We screened 8 crystals of space group R3m that contain sulfur for a density of 5.44 g/cm³, within 0.09 g/cm³, by calculating one candidate at a time with PBEsol in GPAW 26.7.0. The previously known mean atomic mass of the candidates is tabulated below.

| candidate | mean atomic mass (u) |
|---|---|
| BaTiS3 | 56.28 |
| KNbS3 | 45.64 |
| LiGaTeS | 59.08 |
| Sn4SeS7 | 64.85 |
| Ga2CS | 45.88 |
| Sn4Pb4TeSe3S4 | 112.27 |
| CuBiS2 | 84.16 |
| SbAsTe2S | 96.79 |

Candidates were chosen according to earlier findings for crystals of space group R3m that contain sulfur, in which a higher mean atomic mass mostly accompanied a higher density.

1. We began with LiGaTeS, which gave 3.95 g/cm³.
2. Since the value fell short of the target, the next candidate was chosen with a higher mean atomic mass. The calculation for CuBiS2 (84.16 u) yielded 6.20 g/cm³.
3. To lower the result, we selected Sn4SeS7, whose mean atomic mass of 64.85 u was lower, and obtained 4.59 g/cm³.

The interval from 64.85 u to 84.16 u in mean atomic mass was indicated by the results and the search rule as the location of the wanted crystal. No untried candidate lay within it, so the search was closed. The closest computed value was that of CuBiS2, 6.20 g/cm³.